Matching a required surface energy within a set of films with (10-10) faces

This record covers a search among 13 films with (10-10) faces for a surface energy of 0.579 J/m² within 0.060 J/m². The surface energy of each candidate was calculated individually, using PET-OMat-S in UPET. Earlier calculations had given the following values of mean nearest-neighbour distance for the candidates.

```
candidate,crystal structure,film,mean nearest-neighbour distance (Å)
MgS(10-10),P6_3mc,3.5 Å,2.294
MnSb(10-10),NiAs type,10.6 Å,2.704
MgTe(10-10),NiAs type,7.3 Å,2.935
RuRe(10-10),R-3m,4.7 Å,2.499
LiNbS2(10-10),P6_3/mmc,14.4 Å,2.486
Mg2CdO3(10-10),P-3m1,5.4 Å,1.976
TaC(10-10),P6_3mc,14.7 Å,2.063
PdPt2Sn6(10-10),P-3m1,11.8 Å,2.766
ScHfSi(10-10),P6_3/mmc,8.1 Å,2.787
CuSn(10-10),NiAs type,14.6 Å,2.613
ZnNiSn2(10-10),P-3m1,14.7 Å,2.563
CrSb(10-10),NiAs type,13.9 Å,2.722
FeGe(10-10),P6/mmm,14.3 Å,2.440
```

The candidates were ordered using a trend found in earlier results for films with (10-10) faces: those with a larger mean nearest-neighbour distance mostly had a lower surface energy.

LiNbS2(10-10) was calculated first. Its surface energy came out at 1.282 J/m². Too high. The next candidate, PdPt2Sn6(10-10), had a larger mean nearest-neighbour distance (2.766 Å) and gave 0.599 J/m². The result met the target of 0.579 J/m² within the tolerance, so this was the crystal being sought.